# Adjusting the thickness of a film with (10-10) faces to set the minimum direct gap of GaSb (wurtzite)

We sought the thickness of a film with (10-10) faces at which GaSb (wurtzite) had a minimum direct gap of 0.827 eV, within 0.030 eV, and answered the question with r2SCAN in VASP 6.6.1. No settings other than 3.8, 7.6, 11.4 and 15.2 Å could be used for the runs.

At 7.6 Å, the first calculation yielded 0.914 eV.

As the result lay above the target and the direction was not yet known, a second run was made at 15.2 Å. This gave 0.825 eV. It fell within the tolerance, so the search stopped at this point.